The task is to find, among 10 crystals of space group Pmmn that contain copper, one whose density of states near the Fermi level is 0.859 states/eV per atom, within 0.020 states/eV per atom. Candidates are calculated one after another with PBEsol in GPAW.

Earlier calculations give the following values of volume per atom for the candidates:

| candidate | volume per atom (Å³) |
|---|---|
| AlCu3 | 12.071 |
| NiCu | 10.881 |
| CoCu | 10.937 |
| AlCu | 13.289 |
| CuAu | 14.548 |
| Cu2AgSn | 15.338 |
| NiCu2Sn | 13.275 |
| Cu2SnBi | 20.520 |
| Cu3Sn | 13.887 |
| LiCuAsCl | 18.909 |

Earlier results for crystals of space group Pmmn that contain copper point to a trend. A larger volume per atom mostly comes with a lower density of states near the Fermi level, so we pick candidates accordingly.

The calculation for CuAu, our first candidate, gives a density of states near the Fermi level of 0.272 states/eV per atom.

The result is below the target, which points to a crystal with a smaller volume per atom. For NiCu, with a volume per atom of 10.881 Å³, the value obtained is 0.974 states/eV per atom.

A straight line through the last two results puts the target at a volume per atom of about 11.482 Å³. Of the remaining candidates, CoCu comes closest, with 10.937 Å³, and gives 0.854 states/eV per atom.

The result is close enough to 0.859 states/eV per atom, so we have found the crystal we were after.